Which of 10 crystals that contain iron has a transverse speed of sound of 2.320 km/s, within 0.060 km/s? The transverse speed of sound is calculated for one candidate at a time, with PET-OMat-S in UPET.

The candidates and their known mean atomic masses are listed below.

| candidate | structure | mean atomic mass (u) |
|---|---|---|
| MnFeCo2Ni4 | Pmm2 | 58 |
| FeAg3 | Pmm2 | 95 |
| FeCo2Ni3 | C2/m | 58 |
| La2FeCoO6 | Fm-3m | 49 |
| ZnFeB8 | C2/m | 21 |
| MnFeNi2 | P4/mmm | 57 |
| Fe2NiCu4Pt | Amm2 | 77 |
| In6FeOs | Pmn2_1 | 117 |
| MnFeNi3Pt3 | P-4m2 | 109 |
| FeNi3 | Cu3Au type | 58 |

For crystals that contain iron, earlier results link the mean atomic mass and the transverse speed of sound. A higher mean atomic mass mostly means a lower transverse speed of sound. The choice of candidates follows this rule.

1. MnFeNi2 is the first candidate. It gives 2.510 km/s.
2. Since the value is too high, we move to a higher mean atomic mass. The candidate is MnFeCo2Ni4 (58 u), which gives 3.152 km/s.
3. This goes against the rule of thumb. MnFeCo2Ni4 moved the result away from the target, so other factors besides the mean atomic mass matter. The search continues. Since the value is too high, we move to a higher mean atomic mass. The candidate is Fe2NiCu4Pt (77 u), which gives 2.296 km/s.

This crystal meets the target. The search took three runs.